# Finding the pressure that gives LaNbO4 (C2/c) a chosen lattice parameter c

The lattice parameter c of LaNbO4 (C2/c) is to be brought to 5.102 Å, within 0.005 Å, by choosing the pressure. PBEsol calculations in VASP are used. Runs can be made at 0, 4, 8 and 12 GPa only.

The first run, at 8 GPa, gives 5.072 Å. The last result was too low. In general, pressure usually shortens the lattice parameters. This led to 0 GPa as the next setting, with a result of 5.151 Å. A straight line through the last two runs reaches the target at about 5.0 GPa. The nearest available setting is 4 GPa. It gives 5.105 Å. This is within the tolerance, and the search ended.